How the biaxial strain in the (001) plane controls the density of Ca2GeO4 (I4/mmm)

The question is this. At which biaxial strain in the (001) plane does the density of Ca2GeO4 (I4/mmm) reach 4.461 g/cm³, within 0.007 g/cm³? Calculations with rigid-ion Morse in LAMMPS will answer it. Calculations are available only at the following settings: -1.5, -0.75, 0, +0.75 and +1.5 %.

The first run, at +0.75 %, gives 4.346 g/cm³. The current value is too low. We recall that stretching a crystal usually lowers its density. This points to −0.75 % as the next setting, and the calculation gives 4.420 g/cm³.

A linear estimate from the last two results points to about −1.58 %. We take the closest setting, −1.5 %, and obtain 4.457 g/cm³. This is within the tolerance. No further run is needed.